# Which pressure gives BeS (zinc blende) the lattice thermal conductivity at 300 K we want?

Using PET-OMAD-S in UPET, I look for the pressure at which the lattice thermal conductivity at 300 K of BeS (zinc blende) equals 315 W/(m K), within 7 W/(m K). Runs are available at 0, 3, 6, 9 and 12 GPa and at no other setting.

I begin with 0 GPa, which yields 204 W/(m K). Because the first setting was already the last one available in its direction, a value that is too low leaves me with one side to search. I pick 3 GPa and obtain 243 W/(m K). A straight line through the last two runs reaches the target at about 8.5 GPa. The nearest setting available is 9 GPa, and it gives 315 W/(m K). That is close enough to 315 W/(m K), and the search ends.

For reference, I collect every run from the steps above in the following table, in the order in which they were made.

```
pressure (GPa)  lattice thermal conductivity at 300 K (W/(m K))
0                                                           204
3                                                           243
9                                                           315
```